### Candidates among crystals that contain beryllium with a prescribed bulk modulus

Among 9 crystals that contain beryllium, a crystal with a bulk modulus of 91.55 GPa, within 2.00 GPa, is sought. Calculations with r2SCAN in the unnamed plane-wave code are carried out for one candidate after another. Earlier calculations provide the formation energy of every candidate. The values are shown below.

| candidate | formation energy (eV/atom) |
|---|---|
| BeCd3Se2S2 (Cmm2) | −0.82 |
| ZnBeTeSe (P3m1) | −0.67 |
| Be2CdHgS4 (P3m1) | −0.72 |
| MgBe7C4 (P-43m) | −0.10 |
| BeCu3S4 (P-43m) | −0.50 |
| BeTeO4 (I-4) | −1.48 |
| BeSeO4 (I-4) | −1.43 |
| Mg2Be9Ga (P-62m) | 0.36 |
| BeCu3Te4 (P-43m) | −0.14 |

A trend known from earlier results for crystals that contain beryllium was used: a higher formation energy mostly goes with a higher bulk modulus.

First, BeTeO4 is calculated, giving a bulk modulus of 23.96 GPa.

A crystal with a higher formation energy is required, as the last value is too low. BeCu3S4, whose formation energy is −0.50 eV/atom, yields 92.68 GPa.

The target 91.55 GPa is thereby met, so this crystal was taken as the one looked for.